## Search among crystals that contain lead for a target band gap

Starting from 10 crystals that contain lead, candidates were calculated one by one with rev-vdW-DF2 in VASP to find one with a band gap of 2.1 eV, within 0.1 eV. All crystal structures came from an earlier relaxation with PBE.

Known values of mean atomic mass for the candidates are listed below.

```json
[
  {"candidate": "NbAlPb2O6", "structure": "Amm2", "mean atomic mass (u)": 63.03},
  {"candidate": "Pb3TeSe2", "structure": "C2/m", "mean atomic mass (u)": 151.19},
  {"candidate": "SiPb11", "structure": "P1", "mean atomic mass (u)": 192.27},
  {"candidate": "Pb3TeSe2", "structure": "C2/c", "mean atomic mass (u)": 151.19},
  {"candidate": "Pb2SeS", "structure": "R-3m", "mean atomic mass (u)": 131.36},
  {"candidate": "CdCuPb2O4", "structure": "P4/mmm", "mean atomic mass (u)": 81.79},
  {"candidate": "Rb2PbO3", "structure": "Cmc2_1", "mean atomic mass (u)": 71.02},
  {"candidate": "GaPb6Bi", "structure": "R-3m", "mean atomic mass (u)": 190.24},
  {"candidate": "MoPbO4", "structure": "I4_1/a", "mean atomic mass (u)": 61.19},
  {"candidate": "HfTi2PbS6", "structure": "P4/mmm", "mean atomic mass (u)": 67.38}
]
```

Candidates were chosen using a trend seen in earlier results for crystals that contain lead, where a higher mean atomic mass mostly came with a smaller band gap.

1. First, Pb2SeS was calculated, giving 0.4 eV.
2. Being too low, this pointed to a crystal with a lower mean atomic mass. The choice was MoPbO4, with 61.19 u, and it gave 2.8 eV.
3. A linear estimate from the last two results placed the target near a mean atomic mass of 81.66 u. The closest remaining candidate was CdCuPb2O4, at 81.79 u, which gave 0.0 eV.
4. From the last two results, a straight line pointed to a mean atomic mass of about 66.34 u. The remaining crystal closest to this was HfTi2PbS6, with 67.38 u. Its result was 0.0 eV.
5. The result was below the target, and the next candidate was chosen with a lower mean atomic mass. This was NbAlPb2O6 (63.03 u), which gave 2.1 eV.

With this, the crystal matching 2.1 eV had been found, after five runs.